Which of 8 crystals with the cubic Laves structure has a linear thermal expansion coefficient at 300 K of 11.6 ×10⁻⁶/K, within 0.1 ×10⁻⁶/K? We calculate the linear thermal expansion coefficient at 300 K for one candidate at a time, with PBEsol in VASP.

Here is the shear modulus of each candidate, as known from earlier calculations.

| candidate | shear modulus (GPa) |
|---|---|
| CaNi2 | 47.31 |
| NaPt2 | 77.04 |
| BaPd2 | 31.66 |
| LuAl2 | 67.42 |
| BaPt2 | 49.39 |
| SrPd2 | 38.26 |
| CaPd2 | 44.23 |
| SrIr2 | 58.79 |

We draw on earlier results for crystals with the cubic Laves structure. In these, a higher shear modulus mostly means a smaller linear thermal expansion coefficient at 300 K. That steers the choice.

BaPt2 goes first. It gives 11.2 ×10⁻⁶/K.

Too low. CaPd2 has a lower shear modulus, 44.23 GPa. Its result is 11.6 ×10⁻⁶/K.

This crystal fits the target of 11.6 ×10⁻⁶/K. We end the search here.